We sought the biaxial strain in the (001) plane at which the band gap of CsCdCl3 (cubic perovskite) reaches 1.54 eV, within 0.01 eV, using PBEsol calculations in VASP. Within this study, runs can be made at 0, +1, +2 and +3 % and at no other setting.

We started at 0 %, which gives 1.67 eV.
+2 % was tried next, because the first run, made at the end of the range of settings, gave a value that was too high and left candidates on one side only. It gave 1.57 eV.
Linear estimation from the last two results places the target near +2.6 %, so we ran +3 %, which yields 1.53 eV.
No further settings were tried, as this value falls within the tolerance. The search thus required three runs.

In the following table, the runs are collected in the order in which they were carried out.

```
strain (%)  band gap (eV)
0                    1.67
2                    1.57
3                    1.53
```